### Finding a chosen band gap among crystals of three elements

Among 15 crystals of three elements, one is wanted with a band gap of 0.9 eV, give or take 0.1 eV. The band gap comes from PBEsol+D3 calculations in PySCF 2.15.1, run for one candidate at a time. The structures used here come from an earlier relaxation with PBE.

The mean atomic mass of each candidate is already known and listed below.

| candidate | structure | mean atomic mass (u) |
|---|---|---|
| Si3Ge3N8 | R-3m | 30 |
| Ga3SbAs2 | P3m1 | 80 |
| SiGe5N8 | R-3m | 36 |
| K2AuSb | Cmcm | 99 |
| CdHg3Te4 | P-43m | 153 |
| Al6SbAs5 | P3m1 | 55 |
| ZnGeCl6 | R-3 | 44 |
| ZnSnCl6 | R-3 | 50 |
| HgCdTe2 | P-4m2 | 142 |
| ZnPbCl6 | R-3 | 61 |
| Cs5AgSe3 | P-62m | 112 |
| AlGa3P4 | P-43m | 45 |
| SiGeO4 | Cmmm | 27 |
| GaAlP2 | P-4m2 | 40 |
| LiInSe2 | Pna2_1 | 70 |

In earlier results for crystals of three elements, the ones with a higher mean atomic mass mostly had a smaller band gap. This serves as a guide for the search.

1. First up is SiGe5N8, with a result of 2.0 eV.
2. That is above the target. Next comes K2AuSb, with a higher mean atomic mass of 99 u, and it gives 0.9 eV.

The result falls within the tolerance, so this crystal is the answer and no more candidates need checking.